Finding a target Young's modulus among crystals of three elements

The question is which of 10 crystals of three elements has a Young's modulus of 287 GPa, within 8 GPa. The Young's modulus is calculated for one candidate at a time with PBEsol in GPAW.

From earlier calculations, the following values of volume per atom are available for the candidates:

```
candidate  structure  volume per atom (Å³)
Al2GeSe        I-42d                23.762
Si7Ge8Sn       P-4m2                22.223
LaAlGa         P-6m2                23.940
TiTaC            R3m                13.274
TaRuGe         P-6m2                15.084
Li2AgPb        F-43m                18.246
Cs4SnS4        P-43m                36.883
In3Sb2P         Imm2                30.973
TiSiC2           R3m                11.632
ScCo3C         Pm-3m                10.713
```

For crystals of three elements, earlier results indicate that the Young's modulus is mostly lower when the volume per atom is larger. This trend was applied when selecting candidates.

First, Al2GeSe is tried, giving 78 GPa. Too low a value is found, so the search moves to a smaller volume per atom. For ScCo3C, with 10.713 Å³, 284 GPa is obtained. The target of 287 GPa is met within the tolerance, so this crystal is the one that was looked for.